Finding the thickness of a film with (001) faces that gives SrO (rock salt) a chosen band gap

The aim is to find the thickness of a film with (001) faces at which SrO (rock salt) has a band gap of 2.61 eV, to within 0.01 eV. Each trial setting is calculated with PBEsol using GPAW. Runs are available at 7.7, 10.3, 12.8 and 15.4 Å and at no other settings.

The search opens with a run at 12.8 Å, which gives 2.59 eV. That is below the target. To learn which way to go we need a second point, and at 7.7 Å the result is 2.49 eV. Since the last step took us away from the target, the next setting is 15.4 Å, on the other side. It gives 2.61 eV. The result is close enough to the target of 2.61 eV, and no further runs are needed.